The lattice parameter c of Si3Ge (R-3) depends on the share of Ge replaced by C. We look for the share of Ge replaced by C at which it equals 5.549 Å, within 0.010 Å. All runs use PET-MAD-S 1.6 in UPET 0.3.1. Only the settings 0, 25, 50, 75 and 100 % are available for the calculations.

The first run is at 75 %. It gives 5.610 Å. The result is above the target. To learn which way the value moves, we run at 25 %. This gives 5.719 Å. We moved away from the target. The next setting, 100 %, lies on the other side. There we get 5.555 Å. This lies within the tolerance, so we are done.